The question addressed was at what biaxial strain in the (001) plane the density of Zn3P2 (P4_2/nmc) would be 4.75 g/cm³, with a tolerance of 0.01 g/cm³. It was answered by a series of PBEsol calculations in GPAW 26.7.0. Only the settings -1, 0, +1 and +2 % were accessible to the calculations.

Starting at +2 %, the calculation gave a value of 4.71 g/cm³.

The current value was too low, and because stretching a crystal usually lowers its density, the search turned to the side this implied. At 0 % the result was 4.80 g/cm³.

The last two results, joined by a straight line, pointed to roughly +1.1 %. Since +1 % was the nearest available setting, the run was made there, giving 4.75 g/cm³.

As this was within the tolerance, the search stopped at that point.

The following table records every run in the sequence in which it was carried out.

```
strain (%)  density (g/cm³)
2                      4.71
0                      4.80
1                      4.75
```